We look for the strain along [001] under uniaxial stress that gives Cr2Fe2C (P4/mmm) a volume per atom of 10.79 Å³, within 0.01 Å³, using MACE-MPA-0 calculations in MACE. The available runs cover -2, -1, 0, +1 and +2 % and nothing in between.

At 0 %, the first calculation yields 10.64 Å³. So far the result is too low, and stretching a crystal usually gives it more volume. That points the search toward +1 %, where the value becomes 10.71 Å³. A straight line through the last two runs reaches the target at about +2.1 %. The nearest available setting is +2 %, which gives 10.78 Å³. With the target reached within the tolerance, no further runs are needed. In total the search took three runs.